### The pressure that gives HfSnS4 (P-3m1) a chosen volume per atom

At what pressure does HfSnS4 (P-3m1) have a volume per atom of 21.26 Å³, within 0.10 Å³? PBE+D3(BJ) runs in GPAW 26.7.0 are used to find out. The available settings are 0, 0.5, 1 and 2 GPa, and nothing in between can be run.

The first run, at 2 GPa, gives 20.95 Å³. Because pressure lowers the volume per atom, a value that is too low calls for a move toward 0.5 GPa. There the result is 21.72 Å³. The last two results, joined by a straight line, point to about 1.40 GPa. At 1 GPa, the closest setting, the value is 21.43 Å³. The search ends without a match. Between the neighbouring settings 1 GPa and 2 GPa the target of 21.26 Å³ is crossed, yet both results miss the tolerance. 1 GPa comes closest, at 21.43 Å³. Linear interpolation puts the target near 1.35 GPa.